We search 12 films with (001) faces for one with an electron affinity of 1.395 eV, give or take 0.100 eV, running r2SCAN in GPAW for one candidate at a time.

The table lists the band gap of every candidate, taken from earlier calculations.

```
candidate	crystal structure	film	band gap (eV)
OsS2(001)	Pa-3	11.2 Å	0.69
MgHf2O5(001)	Cmcm	15.5 Å	4.23
CdO(001)	rock salt	7.1 Å	0.27
SrCaTe2(001)	–	13 Å, Ca at the surface	2.30
AgCl(001)	–	11 Å, Ag at the surface	1.63
SiGeO4(001)	P-42_1m	5.6 Å	3.71
ZrTiO4(001)	P2_1	15.4 Å	3.01
SrH2(001)	Pnma	14.4 Å	3.57
Cs2Se(001)	Pnma	10.7 Å	2.05
GaAs(001)	Pa-3	3.5 Å	1.96
RuTe2(001)	Pa-3	6.4 Å	0.59
HfO2(001)	Pbca	10.1 Å	3.81
```

Among films with (001) faces, a larger band gap mostly goes with a smaller electron affinity, according to earlier results. The search uses this to pick candidates.

AgCl(001) goes first, with an electron affinity of 4.149 eV. Above target, so a larger band gap is next: MgHf2O5(001) (4.23 eV) gives 1.423 eV. This crystal is the one the search looks for, so it stops here.